The task is to find the pressure that gives TaVN2 (P4/mmm) a density of 11.595 g/cm³, to within 0.010 g/cm³. The runs use PET-OMAD-S in UPET. Calculations are available only at the following settings: 0, 2.5, 5 and 10 GPa.

At 0 GPa, the result is 11.294 g/cm³. So far the result is too low. It is known that pressure raises the density. The search therefore continues with 5 GPa and obtains 11.447 g/cm³. A straight line through the last two runs reaches the target at about 9.8 GPa. The nearest available setting is 10 GPa, which gives 11.590 g/cm³. Here the result meets the tolerance, and the search ends.